We look for a crystal with a linear thermal expansion coefficient at 300 K of 5.43 ×10⁻⁶/K, within 0.20 ×10⁻⁶/K, among 9 crystals of space group P2/c. Each candidate is calculated separately with PET-OMAD-S, using UPET. The table below gives the bulk modulus of each candidate, taken from earlier calculations.

```
candidate  bulk modulus (GPa)
NbGaO4                  196.0
NbInO4                  168.4
ScNbO4                  165.7
NbAlO4                  204.6
YTaO4                   148.2
YTaS4                    77.5
YTaSe4                   64.6
TaInO4                  175.4
ScTaO4                  175.7
```

Earlier results for crystals of space group P2/c show that those with a higher bulk modulus mostly have a smaller linear thermal expansion coefficient at 300 K. This trend guides the choice of the next candidate. The search starts with NbGaO4. Its calculated linear thermal expansion coefficient at 300 K is 6.55 ×10⁻⁶/K. As the result exceeds the target, we turn to a crystal with a higher bulk modulus, namely NbAlO4 (204.6 GPa), which yields 5.44 ×10⁻⁶/K. Its result matches the target of 5.43 ×10⁻⁶/K within the tolerance, so the search stops after two runs with this crystal.